The question is at which biaxial strain in the (10-10) plane the volume per atom of In2CuAuSn4 (P-3m1) reaches 23.88 Å³, within 0.03 Å³. Calculations with PBEsol in VASP 6.6.1 answer it. No runs can be made at settings other than -2.4, -1.6, -0.8 and 0 %.

The first setting is -1.6 %. It yields 24.07 Å³.

The last result was too high. It follows from physics that stretching a crystal usually gives it more volume. The search accordingly proceeds to -2.4 %. The run gives 23.90 Å³.

The tolerance is met. The search concludes with two runs in total.